The target is a band gap of 0.05 eV for HfS2 (rutile), with a tolerance of 0.02 eV. We vary the pressure and compute each setting with PBEsol in the unnamed code. We restrict the calculations to the settings -2, -1, 0, 0.3, 0.7, 1.5, 3, 5, 7.5 and 10 GPa, since the setup admits no others.

Starting at 10 GPa, we find 0.00 eV.
The value from the first run is too low. That run used an extreme setting, so the search moves to the one side left open and tries 5 GPa. The result is 0.12 eV.
Drawing a straight line through the last two results, we expect the target at about 7.92 GPa. The run at 7.5 GPa, the nearest setting, yields 0.06 eV.
With this result inside the tolerance around the target of 0.05 eV, the search concludes after three runs.